## The biaxial strain in the (001) plane that gives TaW2Mo (P2/m) a chosen density

The aim is to find the biaxial strain in the (001) plane at which the density of TaW2Mo (P2/m) reaches 16.289 g/cm³, within 0.020 g/cm³. Calculations with PBEsol in VASP 6.6.1 answer this. The set of possible settings was limited to 0, +0.75, +1.5 and +2.25 %.

At 0 %, the calculation yields 16.711 g/cm³. The value obtained so far is too high. Since stretching a crystal usually lowers its density, the search moves to +0.75 %. This run gives 16.571 g/cm³. The last two runs suggest, on a straight line, a setting of about +2.26 %. The closest available choice is +2.25 %, which gives 16.289 g/cm³. The tolerance is met, and the search stops after three runs.